## Finding the thickness of a film with (100) faces at which SnO2 (rutile) reaches a wanted band gap

Using CP2K with PBE, we search for the thickness of a film with (100) faces at which the band gap of SnO2 (rutile) equals 1.398 eV, allowing 0.020 eV. Before the calculations, the structures were relaxed using r2SCAN. Runs can be performed at 4.8, 7.3, 9.7 and 12.1 Å, but not at any intermediate setting.

We start at 7.3 Å, which gives 1.605 eV.
Too high so far. To see which way to move, we add a run at 4.8 Å, giving 1.794 eV.
We reverse direction and run at 9.7 Å, obtaining 1.519 eV.
Going further in the same direction, to 12.1 Å, yields 1.401 eV.
That result meets the target of 1.398 eV within the tolerance, and we stop after four runs.

All the runs described above appear in the following table, in the order in which they were made.

```
thickness (Å)	band gap (eV)
7.3	1.605
4.8	1.794
9.7	1.519
12.1	1.401
```